# The minimum direct gap of W3MoSe8 (Pmm2) as a function of strain along [100] under uniaxial stress

The question for W3MoSe8 (Pmm2) is at which strain along [100] under uniaxial stress its minimum direct gap reaches 1.52 eV, within 0.01 eV. We answer it with HSE06@PBE calculations in GPAW. The atomic positions and cell shapes had already been relaxed with rev-vdW-DF2 before the present calculations. It is worth keeping in mind that the runs are limited to a fixed set of settings, namely -1.6, -0.8, 0, +0.8 and +1.6 %.

A first calculation at 0 % yields 1.55 eV. We are above the target, and with only one run the way forward is not clear. At +1.6 % the value is 1.59 eV. The value moved away from the target, so the next setting is -0.8 %, on the opposite side. The result is 1.52 eV. This is within the tolerance of the target, so the search ends here.